## Setting the volume per atom of Hf3N4 (I-43d) by pressure

For Hf3N4 (I-43d), the pressure is sought that brings the volume per atom to 10.46 Å³, within 0.01 Å³, using PBEsol calculations in the unnamed plane-wave code. Only the settings -2, -1, 0, 0.3, 0.7, 1.5, 3 and 5 GPa can be computed.

A first calculation at 0 GPa returns 10.51 Å³. The value so far is too high. Since pressure lowers the volume per atom, the next run uses 0.7 GPa, which gives 10.48 Å³. By a linear estimate the target lies at about 1.17 GPa. The run at 1.5 GPa, the nearest setting, gives 10.45 Å³. The result lies close enough to 10.46 Å³, within the tolerance, and the search is complete.